# Adjusting the biaxial strain in the (001) plane to reach a target maximum zone-centre phonon frequency without LO shift in GaAlAs2 (P-4m2)

At which biaxial strain in the (001) plane does the maximum zone-centre phonon frequency without LO shift of GaAlAs2 (P-4m2) reach 363 cm⁻¹, within 1 cm⁻¹? To answer this I ran calculations with PET-OMat-S in UPET 0.3.1. Please keep in mind that the runs are restricted to -2, -1, 0, +1 and +2 %.

The calculation at +1 %, the first of the series, gave 352 cm⁻¹.

Since the value was too low and the direction was not yet known, I made a second run at 0 %, obtaining 358 cm⁻¹.

Drawing a straight line through the last two results, one arrives at about -0.8 %. The closest setting available is -1 %, and it gave 363 cm⁻¹.

With this result the target is met within the tolerance, after three runs.